We sought the thickness of a film with (11-20) faces at which the surface energy of CaLi4MgSi2 (R3m) reaches 0.679 J/m² within 0.003 J/m², using PET-OMat-S calculations in UPET 0.3.1. Calculations are available only at the following settings: 4.5, 6.7, 9 and 11.2 Å.

An initial calculation at 4.5 Å yields 0.605 J/m². A value below the target at the limiting setting restricted the search to the settings on the opposite side. Accordingly, 9 Å was chosen for the second run, and it gave 0.686 J/m². Since the target falls between the values obtained at 4.5 Å and 9 Å, we chose 6.7 Å, which lies between them. This yields 0.679 J/m². With the target of 0.679 J/m² reproduced within the tolerance, the search is complete.